I want to find the biaxial strain in the (001) plane at which NbAl2Ni (I-4m2) has a volume per atom of 14.69 Å³, to within 0.03 Å³. The runs use MACE-MPA-0 in MACE. Runs are possible only at the following settings: -1.5, 0, +1.5 and +3 %.

At 0 % the result is 14.91 Å³.

So far the result is too high. It is known that stretching a crystal usually gives it more volume. That points to −1.5 % as the next setting, and it gives 14.69 Å³.

With this result inside the tolerance, the search is complete after two runs.